### Dependence of the lattice parameter c of K5AuI2O2 (Pbam) on pressure

The search described here concerns the pressure at which the lattice parameter c of K5AuI2O2 (Pbam) attains 5.267 Å, allowing a deviation of 0.010 Å. It relies on calculations with PET-OMat-S+D3(BJ), run in UPET. The set of permitted settings comprises 0, 1, 2 and 4 GPa and nothing beyond these.

A first calculation is carried out at 2 GPa and returns 5.364 Å.

The result so far is too high. The relation that pressure usually shortens the lattice parameters determines the side on which the search continues, and the calculation at 4 GPa yields 5.260 Å.

This agrees with the target within the tolerance, so no further calculation is required.